At which strain along [001] under uniaxial stress does the volume per atom of AgPt3 (Cmmm) come to 15.880 Å³, within 0.004 Å³? I used PET-OMat-S calculations in UPET 0.3.1 to find out. I can only run the calculation at the following settings: -1.5, -1, -0.5 and 0 %.

The first run, at 0 %, gives 15.932 Å³. So far the value is too high. Since stretching a crystal usually gives it more volume, I moved to -1 %, which gives 15.880 Å³. With this result the search is finished, after two runs in total.